# Screening crystals that contain palladium by density

From 8 crystals that contain palladium, find one with a density of 16.04 g/cm³, to within 0.20 g/cm³. Candidates are calculated singly with revPBE in VASP. The table gives the known mean atomic mass of the candidates:

```
candidate   structure  mean atomic mass (u)
InPd        CsCl type                   111
PdTe2       CdI2 type                   121
Pd3B       Cu3Au type                    83
PdPt             R-3m                   151
TiPd           P4/mmm                    77
InPd        rock salt                   111
NiPdIrWMo       P-3m1                   127
LuPd3      Cu3Au type                   124
```

Guide for the choice: in earlier results for crystals that contain palladium, the density is mostly higher where the mean atomic mass is higher.

First comes LuPd3. Its density is 11.74 g/cm³. Below the target: a higher mean atomic mass is needed, and PdPt, at 151 u, gives 16.02 g/cm³. Here the crystal meets the target of 16.04 g/cm³, and no further candidates need checking.